Which of 14 crystals of space group F-43m has a volume per atom of 12.22 Å³, within 0.40 Å³? I calculate the volume per atom with PBEsol in VASP, one candidate at a time.

The following list shows the mean atomic mass of all candidates, which is available before the search begins.

| candidate | mean atomic mass (u) |
|---|---|
| LaYMgOs | 110.6 |
| MgZnIn4O8 | 48.4 |
| KLiTaNbO6 | 41.6 |
| AlBSF4 | 20.8 |
| BaTiGaIr | 111.8 |
| MgZnAgSi | 56.4 |
| BaSrScTaO6 | 54.7 |
| LaGdPd4 | 120.3 |
| Li2PdSb | 60.5 |
| Mn2CoSb | 72.6 |
| CuAgPdBi | 121.7 |
| CsRbInAgBr6 | 92.0 |
| ScTiCo4 | 54.8 |
| BaMnWSnO6 | 59.1 |

Among crystals of space group F-43m, a higher mean atomic mass mostly goes with a larger volume per atom, as earlier results show. This tells me which candidate to try.

1. I begin the search with Li2PdSb and obtain a volume per atom of 15.58 Å³.
2. That is too high, so I turn to a crystal with a lower mean atomic mass: KLiTaNbO6, whose mean atomic mass is 41.6 u. It gives 12.41 Å³.

So this is the crystal the search was after, and I stop here.